## Finding a target degree of spin polarisation near the Fermi level among crystals of the CsCl type that contain cobalt

Search among 14 crystals of the CsCl type that contain cobalt for a degree of spin polarisation near the Fermi level of 11.9 %, tolerance 2.0 %. Each candidate run separately with PBEsol in VASP 6.6.1. Below is the mean nearest-neighbour distance for every candidate, taken from earlier calculations.

```
candidate,mean nearest-neighbour distance (Å)
CoPd,2.56
MnCo,2.43
CoRh,2.53
CoAg,2.60
CoW,2.57
ZnCo,2.45
InCo,2.66
CoRu,2.50
CoPb,2.81
CoOs,2.51
CoPt,2.57
ZrCo,2.72
VCo,2.47
CoSn,2.69
```

We pick using a trend seen before in crystals of the CsCl type that contain cobalt. Those with a larger mean nearest-neighbour distance mostly have a lower degree of spin polarisation near the Fermi level. The trend is not assumed beyond crystals of the CsCl type that contain cobalt.

Started with CoPd. Got 87.6 %.

Too high. Next comes ZrCo, whose mean nearest-neighbour distance is larger at 2.72 Å. Its result is 10.9 %.

So this crystal meets the target of 11.9 %. Search finished after two runs.